The biaxial strain in the (001) plane at which K2TaVO6 (Amm2) has a volume per atom of 12.045 Å³ (tolerance 0.020 Å³) is determined from a series of PBEsol calculations with the unnamed code. Calculations are available only at -2.25, -1.5, -0.75 and 0 %.

Run 1: -2.25 %, result 11.946 Å³.

The result is too low. The next setting, -0.75 %, was taken on the side indicated by the fact that stretching a crystal usually gives it more volume. It gave 12.173 Å³.

A straight line through the last two runs reaches the target at about -1.60 %. The nearest available setting is -1.5 %, which gives 12.057 Å³.

The deviation from the target 12.045 Å³ is within the tolerance, so the search stops here.